### Using the pressure to bring the density of states near the Fermi level of Na3In (I4/mmm) to a wanted value

Problem: at which pressure does the density of states near the Fermi level of Na3In (I4/mmm) reach 0.476 states/eV per atom, within 0.005 states/eV per atom? We answer this with PBEsol calculations in FLEUR. Calculations are available only at the following settings: 0, 2, 4 and 6 GPa.

The first run, at 0 GPa, gives 0.546 states/eV per atom. Here the first result is too high, and it came from an extreme setting. That leaves settings on one side only. Taking 4 GPa next, we obtain 0.476 states/eV per atom. With 0.476 states/eV per atom at 4 GPa, the target is met. In total, two runs were needed.